# Screening films with (001) faces by electron affinity

Which of 10 films with (001) faces has an electron affinity of 6.202 eV, within 0.200 eV? Candidates are calculated one at a time with PW91 using VASP 6.6.1. The structures used here come from an earlier relaxation with PBE.

Earlier calculations give the band gap for every candidate. They are listed here.

| candidate | crystal structure | film | band gap (eV) |
|---|---|---|---|
| GeO2(001) | P4_12_12 | 11.0 Å | 1.864 |
| Ba2HfO4(001) | I4/mmm | 20.4 Å | 2.736 |
| Na3HF2(001) | C2/m | 12.7 Å | 3.860 |
| MgHf2O5(001) | Cmcm | 10.5 Å | 3.540 |
| Al2O3(001) | C2/m | 22.0 Å | 2.820 |
| ZrO2(001) | I4_1/amd | 16.2 Å | 3.101 |
| SiO2(001) | P4_12_12 | 8.9 Å | 3.535 |
| SnS2(001) | Fd-3m | 5.3 Å | 1.171 |
| TiO2(001) | rutile | 5.9 Å | 2.681 |
| HfO2(001) | I4_1/amd | 7.9 Å | 3.640 |

Earlier results for films with (001) faces show a trend. Those with a larger band gap mostly have a smaller electron affinity. This trend guides the choice of candidates. The first crystal tried is Ba2HfO4(001), with an electron affinity of 1.010 eV. The value falls short of the target. The search moves to a smaller band gap. GeO2(001) has 1.864 eV and gives 6.281 eV. The search is complete after two runs. This crystal meets the target.